Search over share of In replaced by Al for a target density in MgIn4CdS8 (F-43m)

We asked at which share of In replaced by Al the density of MgIn4CdS8 (F-43m) reaches 3.768 g/cm³, to within 0.060 g/cm³, and answered this with PBE calculations in VASP 6.6.1. Only the settings 0, 25, 50, 75 and 100 % are accessible in these calculations.

The search begins at 100 %, with a result of 3.043 g/cm³. Because the first run was made at an extreme setting and its value came out too low, the search can move in one direction only. With 50 %, the result is 3.741 g/cm³. That result lies within the tolerance, so the search stops after two runs.